## Finding the biaxial strain in the (0001) plane that gives AlGa2InO6 (P-3m1) the wanted band gap

The question is at which biaxial strain in the (0001) plane the band gap of AlGa2InO6 (P-3m1) reaches 2.23 eV, within 0.01 eV. I answer it with PBE calculations in GPAW. The crystal structures were relaxed beforehand with PBEsol. The settings open to me are -1, -0.5, 0, +0.5 and +1 %. Nothing in between can be run.

At +0.5 % the result is 2.19 eV.

This is below the target, but one run alone does not show the trend. The second run, at 0 %, gives 2.23 eV.

The result is within tolerance of the target, so no further runs are needed. Total: two runs.